Screening crystals that contain tantalum for a wanted band gap

The question for this entry: which of 10 crystals that contain tantalum has a band gap of 1.390 eV, within 0.100 eV? We calculate the band gap with LDA in VASP, one candidate at a time. The crystal structures were relaxed beforehand with PBE, not with the method used for these values. The candidates and their known mean atomic mass are listed in the table below.

| candidate | mean atomic mass (u) |
|---|---|
| Ta2AsP (Imm2) | 116.95 |
| LiTa2AgO6 (R3) | 57.27 |
| TaW3Mo3 (Cm) | 145.76 |
| Ta2MnFe (P4/mmm) | 118.17 |
| HfTa3Si4 (Pmm2) | 104.21 |
| TaBiO4 (I4_1/a) | 75.65 |
| Li2TaVO6 (R-3) | 34.18 |
| TaAl4W (Imma) | 78.79 |
| LiTaO3 (R-3) | 47.18 |
| K2TaNbO6 (P4/mmm) | 44.80 |

To pick candidates we lean on earlier results for crystals that contain tantalum: those with a higher mean atomic mass mostly have a smaller band gap.

We start with TaAl4W, which gives 0.000 eV. The result is below the target. We move to a lower mean atomic mass and pick K2TaNbO6 (44.80 u), which gives 1.428 eV. That is within the tolerance, so this is the crystal we were looking for.